Screening of crystals that contain nitrogen by band gap

The task is to find which of 12 crystals that contain nitrogen has a band gap of 2.8 eV, within 0.1 eV. The band gap is calculated for one candidate at a time with rVV10 in the unnamed plane-wave code. From previous calculations, the following values of the formation energy are known for the candidates.

| candidate | structure | formation energy (eV/atom) |
|---|---|---|
| B2AsN | Imm2 | 0.34 |
| TcBrN | P-6m2 | 0.38 |
| Na2C2SN2O | Pm | -0.72 |
| SiH22C16Br6N2F2 | P-1 | -0.37 |
| B2AsN | P-3m1 | 0.05 |
| Ge2BrN | Pmn2_1 | -0.19 |
| AlGaBN3 | P-3m1 | -0.22 |
| Al3Ga3Sb2N4 | P3m1 | -0.38 |
| In2B4AsN5 | Cm | -0.40 |
| Cu2C2SN2O | Pm | -0.10 |
| AlB5N6 | P-62m | -1.13 |
| OsBrN | P-6m2 | 0.86 |

In earlier work on crystals that contain nitrogen, crystals with a higher formation energy have mostly shown a smaller band gap. The next candidate is chosen with this in mind.

Starting with TcBrN, the result was 0.0 eV.

The result falls short of the target. The next candidate is therefore Na2C2SN2O, whose formation energy is lower at -0.72 eV/atom. Its result was 3.5 eV.

The straight line through the two latest results met the target at a formation energy of about -0.50 eV/atom, and In2B4AsN5, at -0.40 eV/atom, was the nearest candidate left. It gave 0.0 eV.

After three runs, no crystal meeting the condition has been found. The results and the search rule together place the formation energy of the wanted crystal between -0.72 eV/atom and -0.40 eV/atom, a range that no remaining candidate occupies. Nearest to the target of 2.8 eV was Na2C2SN2O, with 3.5 eV.